The aim is to find the biaxial strain in the (001) plane at which Hf3Te2 (I4/mmm) reaches a mean nearest-neighbour distance of 2.943 Å, to within 0.002 Å. We use r2SCAN+D3(BJ) calculations, run in VASP. The workflow supports runs at -1.2, 0, +1.2 and +2.4 % and at no other settings.

The starting point is 0 %, with a result of 2.930 Å. So far the result is too low. We know that stretching a crystal usually moves its atoms apart, and that points the search toward +2.4 %. The run with +2.4 % gave 2.958 Å. From a straight line through the two latest points, the target should lie near +1.1 %. At +1.2 %, the nearest available setting, we get 2.943 Å. This is close enough to the target of 2.943 Å, and the search ends after three runs.